Which biaxial strain in the (001) plane brings the volume per atom of Ta3NbC4 (Cmmm) to 11.241 Å³, give or take 0.020 Å³? Runs with MACE-MPA-0 in MACE settle it. The available runs cover 0, +1, +2 and +3 % and nothing in between.

A first run at +2 % returns 11.538 Å³. The value so far is too high. Since stretching a crystal usually gives it more volume, the next setting to try is 0 %, which gives 11.251 Å³. This lies close enough to the target to end the search.